The aim here is to find the thickness of a film with (11-20) faces at which GaBAs2 (R3m) attains a band gap of 1.30 eV, to within 0.06 eV. The answer comes from calculations with HSE06@PBE, run in GPAW. Before these calculations, the structures were relaxed with a different method, PBE. Calculations are available only at the following settings: 3.7, 7.5, 11.2 and 14.9 Å.

The search begins at 14.9 Å, where the result is 0.77 eV. Since the first run already used an extreme setting and its result came out too low, there was no choice about the direction of the next step. That step was 11.2 Å, with a result of 0.95 eV.

The step helped but fell short, so the setting is pushed on to 7.5 Å, giving 1.28 eV. The result falls within the tolerance, which concludes the search.